## Search among crystals of three elements for a target minimum direct gap

Among 13 crystals of three elements, a minimum direct gap of 2.01 eV, within 0.10 eV, is sought. Each candidate is calculated in turn with B1WC in VASP 6.6.1. Before these calculations, each structure was relaxed with HSE06.

For all candidates the mean atomic mass is known and listed below.

| candidate | structure | mean atomic mass (u) |
|---|---|---|
| ZrSiS4 | I4_1/amd | 41.3 |
| GaCuS2 | R-3m | 49.3 |
| GaCuS2 | I-42d | 49.3 |
| CuInS2 | R-3m | 60.6 |
| ScVO4 | I4_1/amd | 26.6 |
| Ge4Te3Se | Cm | 94.0 |
| VInO4 | I4_1/a | 38.3 |
| MgPb2S3 | Immm | 89.1 |
| LiGaS2 | I-42d | 35.2 |
| VAg3Te4 | P-43m | 110.6 |
| AlAgS2 | I-42d | 49.7 |
| GaBN2 | P-4m2 | 27.1 |
| MgCd2S3 | Immm | 57.6 |

The choice is guided by earlier results for crystals of three elements: a higher mean atomic mass usually comes with a smaller minimum direct gap.

The first candidate is GaCuS2 (R-3m), with a minimum direct gap of 2.54 eV. The value lies above the target, so CuInS2 is chosen for its higher mean atomic mass, 60.6 u. It yields 2.26 eV. Too high. Next is a crystal with a higher mean atomic mass: MgPb2S3, at 89.1 u. It gives 1.97 eV. The result is within the tolerance. This crystal is the one sought, found after three runs.